For Zr5AgSb3 (P6_3/mcm), I determine with PET-OMat-S calculations in UPET 0.3.1 the strain along [11-20] under uniaxial stress at which the transverse strain comes to 0.396 % within 0.040 %. The settings available to me were -1.6, -0.8, +0.8 and +1.6 %, and I have no results in between.

I start at -0.8 % and obtain 0.204 %. At this point my result was too low. It is known that a crystal that is stretched in one direction usually shrinks across it, so the next setting I chose was -1.6 %, and it yielded 0.418 %. This matches the target of 0.396 % within the tolerance, so I stopped the search after two runs. An interpolation between the runs places exactly 0.396 % near -1.518 %.